At which pressure the lattice parameter b of AuBiH4 (Cmmm) reaches 7.2761 Å, within 0.0100 Å, is determined below by a series of optB88-vdW calculations in SIESTA 5.4.2. The available runs are restricted to the settings 0, 1, 2 and 3 GPa.

The initial run is made at 0 GPa and gives 7.4916 Å. As the current value is too high and pressure usually shortens the lattice parameters, the search moves to 2 GPa. The result there is 7.3446 Å. A straight line through the last two runs reaches the target at about 2.9 GPa. The nearest available setting is 3 GPa, which gives 7.2761 Å. The result agrees with the target of 7.2761 Å within the tolerance, so no further run is needed.